We ask at which share of P replaced by N the density of GaAlP2 (P-4m2) reaches 3.47 g/cm³, within 0.07 g/cm³, and answer this with calculations using PET-OMat-S in UPET. We restrict the runs to 0, 25, 50, 75 and 100 %, and no intermediate settings are computed.

A first run at 0 % returns 3.15 g/cm³.

The initial run, at the extreme setting, undershoots. Since nothing lies further out, the search continues inward with 50 %, which returns 3.84 g/cm³.

The two most recent runs define a straight line that meets the target at about 23 %. The run at 25 %, the nearest available setting, gives 3.48 g/cm³.

The value now falls within the tolerance, which ends the search after three runs.